# Selection of a crystal from crystals of space group P3m1 that contain selenium by its band gap

Sought: a crystal among 9 crystals of space group P3m1 that contain selenium whose band gap is 0.7 eV, within 0.1 eV. The band gap is obtained with rSCAN in GPAW, for one candidate at a time. The crystal structures had been relaxed with PBE+D3(BJ) before these calculations.

Below, the mean atomic mass, already known for every candidate, is listed.

| candidate | mean atomic mass (u) |
|---|---|
| WMoTeSe3 | 107.38 |
| Hf2TiSe3S3 | 81.99 |
| Al4SeS3 | 35.38 |
| In4TeSeS2 | 91.25 |
| SnSeS | 76.58 |
| Hf3SeS5 | 86.08 |
| In4SeS3 | 79.30 |
| Ga4SeS3 | 56.76 |
| Ga4Se3S | 68.48 |

A trend known from earlier results for crystals of space group P3m1 that contain selenium was used: a higher mean atomic mass mostly goes with a smaller band gap.

Ga4SeS3 is calculated first. A band gap of 1.7 eV is obtained. Since the value is too high, a candidate with a higher mean atomic mass is chosen. WMoTeSe3 (107.38 u) gives 0.7 eV. The target of 0.7 eV is matched within the tolerance by this crystal, and the search was closed after two runs.